The aim is to find the share of Pb replaced by Sn at which the lattice parameter c of Pb2TeSe (P4/mmm) reaches 6.227 Å, within 0.008 Å. This is determined by calculations with PBE in GPAW. Runs can be carried out at 0, 25, 50, 75 and 100 % and at no other settings.

The first setting tested was 75 %, giving 6.249 Å. Being above the target, this value calls for a second run to show which way to go. At 100 %, 6.224 Å was obtained. With this result inside the tolerance, the search was concluded after two runs.